The task is to find, among 8 indium-doped crystals that contain germanium, a crystal whose change in volume per atom is 1.18 % to within 0.20 %. Each candidate is calculated separately using SevenNet with SevenNet-l3i5+D3(BJ).

Here are the known values of the distance to the site's neighbours for the candidates, taken from earlier calculations.

```
candidate   crystal structure                      defect  mean distance to neighbours (Å)
La2MgGeO6                 R-3  In-doped, cell of 40 atoms                             2.12
Si3Ge2SnN8                 C2  In-doped, cell of 28 atoms                             2.10
GeSnO4                P-42_1m  In-doped, cell of 24 atoms                             2.13
Si5GeN8                    Pm  In-doped, cell of 28 atoms                             2.02
Si2GeSnO8                Cmmm  In-doped, cell of 48 atoms                             2.09
SiGe9                   I-4m2  In-doped, cell of 50 atoms                             2.62
ZrHfGe2O8               I-4m2  In-doped, cell of 36 atoms                             1.99
Si3Ge3N8                  P-6  In-doped, cell of 28 atoms                             2.05
```

Among indium-doped crystals that contain germanium, earlier results show that a larger distance to the site's neighbours mostly goes with a smaller change in volume per atom. I let this guide which candidate to try.

I started with In-doped ZrHfGe2O8. Its change in volume per atom comes out as 2.84 %. Since the result is too high, I moved to In-doped GeSnO4, whose distance to the site's neighbours is larger at 2.13 Å. The result is 1.01 %. With this result, I have found the crystal I was looking for, after two runs.